Among 13 point defects in crystals that contain nitrogen, which one reaches a defect formation energy of -3.8 eV within 0.4 eV? PET-OMat-S calculations in UPET test one candidate at a time.

The table gives the outward shift of the neighbours of the candidates, known from earlier calculations.

| candidate | crystal structure | defect | mean outward shift of neighbours (Å) |
|---|---|---|---|
| Sc3AlInN5 | R3m | N vacancy (site 5 of 5), cell of 29 atoms | 0.1 |
| InAlN2 | I-42d | Al vacancy, cell of 31 atoms | 0.3 |
| Al2GaN3 | P3m1 | Al vacancy (site 2 of 4), cell of 47 atoms | 0.2 |
| AlN | P6_3/mmc | Al vacancy, cell of 47 atoms | 0.1 |
| TiNbCN | P4/mmm | Nb vacancy, cell of 31 atoms | 0.0 |
| TaNb2N3 | Amm2 | N vacancy (next to 2 Nb and 4 Ta), cell of 29 atoms | 0.0 |
| ZrHfCN | R3m | C-on-N antisite, cell of 28 atoms | 0.0 |
| Hf2TiCN2 | P3m1 | Hf vacancy (next to 3 C and 3 N), cell of 23 atoms | 0.1 |
| Zr3HfN4 | R-3m | Zr-on-Hf antisite, cell of 32 atoms | 0.0 |
| GaInN2 | P3m1 | In vacancy (site 2 of 2), cell of 31 atoms | 0.2 |
| NbCrN | P4/nmm | Cr-on-Nb antisite, cell of 24 atoms | -0.1 |
| AlGa5N6 | Cm | Al-on-Ga antisite (site 1 of 5), cell of 36 atoms | -0.1 |
| Al3Ga2InN6 | P3m1 | Al-on-In antisite, cell of 48 atoms | -0.2 |

Among point defects in crystals that contain nitrogen, a larger outward shift of the neighbours has mostly gone with a higher defect formation energy in earlier results, and the search uses this as a guide.

Starting with the Hf vacancy in Hf2TiCN2, the result is 4.5 eV. Too high, so the search moves to a smaller outward shift of the neighbours. The choice is the Al-on-In antisite in Al3Ga2InN6, with -0.2 Å, which gives -3.6 eV. This is the crystal that was looked for, and the search stops here.